Target: an ionisation energy of 6.7 eV, within 0.1 eV, among 12 films with (110) faces. Each candidate is calculated in turn using HSE03 in VASP. All structures were relaxed with PBE before these calculations.

The table sets out the band gap of every candidate, as known from earlier calculations.

<table>
<tr><th>candidate</th><th>crystal structure</th><th>film</th><th>band gap (eV)</th></tr>
<tr><td>GaSb(110)</td><td>zinc blende</td><td>6.6 Å</td><td>0.5</td></tr>
<tr><td>Li3As(110)</td><td>Fm-3m</td><td>6.5 Å</td><td>1.2</td></tr>
<tr><td>TiS2(110)</td><td>Pca2_1</td><td>12.7 Å</td><td>1.2</td></tr>
<tr><td>AlN(110)</td><td>zinc blende</td><td>4.7 Å</td><td>2.5</td></tr>
<tr><td>YScN2(110)</td><td>P4/mmm</td><td>7.1 Å</td><td>0.9</td></tr>
<tr><td>RbKIBr(110)</td><td>P4/mmm</td><td>7.1 Å</td><td>4.8</td></tr>
<tr><td>CsRbClF(110)</td><td>P4mm</td><td>12.6 Å</td><td>5.6</td></tr>
<tr><td>ZnGeP2(110)</td><td>I-42d</td><td>7.8 Å</td><td>1.2</td></tr>
<tr><td>CdBiS2Br(110)</td><td>C2/m</td><td>7.8 Å</td><td>2.7</td></tr>
<tr><td>Ga2SbP(110)</td><td>Pmn2_1</td><td>10.7 Å</td><td>1.3</td></tr>
<tr><td>Rb2KScH6(110)</td><td>Fm-3m</td><td>13.0 Å</td><td>3.7</td></tr>
<tr><td>MgO(110)</td><td>rock salt</td><td>16.5 Å</td><td>3.2</td></tr>
</table>

Among films with (110) faces, a larger band gap has mostly gone with a higher ionisation energy in earlier results. The choice follows this. The first candidate is AlN(110), with an ionisation energy of 5.8 eV. Below target. Next is Rb2KScH6(110), whose band gap is larger, at 3.7 eV. It returns 5.2 eV. The result for Rb2KScH6(110) moved away from the target, against the rule of thumb, so the band gap is not all that counts. The search continues. As the value is below the target, CsRbClF(110) is chosen next for its larger band gap of 5.6 eV. It yields 6.7 eV. Close enough to 6.7 eV, so this crystal is the one looked for.